Using UPET 0.3.1 with PET-OMat-S, we calculate the elastic constant C33 of one candidate at a time until one of the 14 crystals that contain aluminium comes within 7.00 GPa of 275.01 GPa. Before starting, it helps to look at what is already known. The volume per atom of each candidate has been calculated before and is given below.

```
candidate,volume per atom (Å³)
Lu2Al8Co (P4/mmm),17.5
TiAl3Cu (P3m1),16.6
Al2NiCu (P-6m2),13.0
AlSb2P3 (I-4m2),26.0
Al6Co3AgIr2 (P-3m1),13.2
TiTaAl3Ni3 (R3m),13.8
Al4HgAs4Se (R3m),24.7
Al3Ga2As2P3 (R3m),21.9
TaAl2Ag (I4/mmm),16.8
AlGa2P3 (P3m1),20.9
NbAl2Ru (I-4m2),15.4
Al5GaN6 (P31m),10.8
Al3NiAg2 (P4/mmm),15.1
Al4CoAs4Se (R3m),23.1
```

For crystals that contain aluminium, earlier results give a useful rule: the volume per atom and the elastic constant C33 mostly move in opposite directions, so a larger volume per atom points to a lower elastic constant C33. We let this guide the search.

Our first calculation is for Al4CoAs4Se, with a result of 101.97 GPa.

To bring the result up, we pick a crystal with a smaller volume per atom, namely Al2NiCu at 13.0 Å³. The calculation gives 277.99 GPa.

This crystal meets the target of 275.01 GPa within the tolerance, so it is the one we were looking for. The search took two runs.